## Which of the crystals that contain tin has the wanted density

This entry searches 10 crystals that contain tin for one whose density is 17.0 g/cm³ to within 0.3 g/cm³. Candidates are calculated one after another with r2SCAN, using the unnamed plane-wave code.

The mean atomic mass of every candidate is already known and is listed below.

| candidate | structure | mean atomic mass (u) |
|---|---|---|
| Ni3Sn2 | Pnma | 82.7 |
| ZrGe2SnO6 | Fm-3m | 45.1 |
| Au7Sn | Fm-3m | 187.2 |
| GaSn2 | fluorite | 102.4 |
| AuSn | CsCl type | 157.8 |
| Ni3Sn2Sb | P6/mmm | 89.2 |
| KSnSb | P6_3mc | 93.2 |
| LuAuSn | P6_3mc | 163.5 |
| Ge2SnPb2C | I-4m2 | 115.1 |
| AuSn | P2_1/m | 157.8 |

Earlier results for crystals that contain tin point to a tendency for the density to be higher when the mean atomic mass is higher, and the search makes use of this.

The first candidate is Ni3Sn2, with a calculated density of 9.2 g/cm³. To bring the result up, a crystal with a higher mean atomic mass is needed, and LuAuSn, with a mean atomic mass of 163.5 u, gives 12.0 g/cm³. Since the result lies below the target, the next candidate should have a higher mean atomic mass. The crystal Au7Sn, with 187.2 u, gives 17.1 g/cm³. The value is close enough to the target of 17.0 g/cm³, so the search ends with this crystal.